Using GPAW with HSE06@PBE, the electron affinity was computed candidate by candidate to find which of 13 films with (100) faces that contain oxygen comes to 5.181 eV within 0.200 eV. The geometries used here come from an earlier relaxation with r2SCAN.

The band gap of each candidate, known from earlier calculations, is listed in the following table.

| candidate | crystal structure | film | band gap (eV) |
|---|---|---|---|
| LaTaSiGeO8(100) | I-4m2 | 10.4 Å | 4.431 |
| ZrO2(100) | P4_2/nmc | 9.0 Å | 4.851 |
| Mg4Zn3O7(100) | C2/m | 9.5 Å | 3.333 |
| BSbO4(100) | I-4 | 9.6 Å | 4.461 |
| SiO2(100) | rutile | 6.3 Å | 6.698 |
| ZnO(100) | P4_2/mnm | 8.3 Å | 2.909 |
| Ga2O3(100) | C2/m | 6.0 Å | 3.923 |
| Na3BiO4(100) | I-42m | 13.1 Å | 2.351 |
| Sr2MgWO6(100) | I4/m | 8.2 Å | 3.714 |
| YOF(100) | P4/nmm | 9.5 Å | 5.098 |
| ZrGeO4(100) | Cmmm | 13.1 Å | 2.813 |
| CsAuO(100) | Cmcm | 8.7 Å | 2.116 |
| In2O3(100) | C2/m | 5.8 Å | 2.086 |

For films with (100) faces that contain oxygen, earlier results indicate that the electron affinity is mostly smaller where the band gap is larger. This relation was used to choose candidates.

Calculation starts with ZrO2(100), which gives 1.438 eV.

Since the value is below the target, the next choice is CsAuO(100), whose band gap is smaller at 2.116 eV. The result is 1.658 eV.

Below target. Next is In2O3(100), chosen for its smaller band gap (2.086 eV), with the result 5.310 eV.

The search thus ends with this crystal, which meets the target within the tolerance.